Which biaxial strain in the (001) plane gives AlGa3As2P2 (Pm) a mean nearest-neighbour distance of 2.418 Å, within 0.001 Å? Runs with PBE in VASP settle it. The available settings are -1.6, -0.8, 0, +0.8 and +1.6 %, and no others.

The first run, at 0 %, gives 2.405 Å. The current result is too low. Because stretching a crystal usually moves its atoms apart, the step goes to +1.6 %. It gives 2.418 Å. The result is close enough to 2.418 Å, and the search ends here.